In this part we want to find the biaxial strain in the (001) plane at which the density of states near the Fermi level of TiRh (P4/mmm) reaches 1.06 states/eV per atom, within 0.01 states/eV per atom. To answer this we ran calculations with G0W0@PBEsol in VASP 6.6.1. The geometries were relaxed first, using r2SCAN, and then kept fixed for these calculations. Only the settings -2, -1, 0 and +2 % were possible for the runs.

The first run, at -1 %, gives 1.03 states/eV per atom. That falls short of the target. To find out which direction helps, we made a second run at +2 % and got 1.17 states/eV per atom.

From a straight line through the last two runs we expect the target at about -0.4 %. The nearest setting is 0 %, giving 1.06 states/eV per atom. This meets the target of 1.06 states/eV per atom within the tolerance, which ends the search.

For reference, the following table collects every run described above in the order they were done.

```
strain (%),DOS within 0.2 eV of the Fermi level (states/eV per atom)
-1,1.03
2,1.17
0,1.06
```